This search determines the biaxial strain in the (110) plane that brings the minimum optical phonon frequency of Li2O (antifluorite) to 437.34 cm⁻¹, within 3.00 cm⁻¹. Calculations use r2SCAN and are performed in the unnamed code. Runs are available only at the following settings: 0, +0.8, +1.6 and +2.4 %.

At 0 %, the calculated value is 459.33 cm⁻¹. Run 1 was made at an extreme setting, and its result was too high. The search therefore continues on one side only, with +0.8 %. Result: 438.54 cm⁻¹. The result agrees with the target of 437.34 cm⁻¹ within the tolerance. The search is complete after two runs.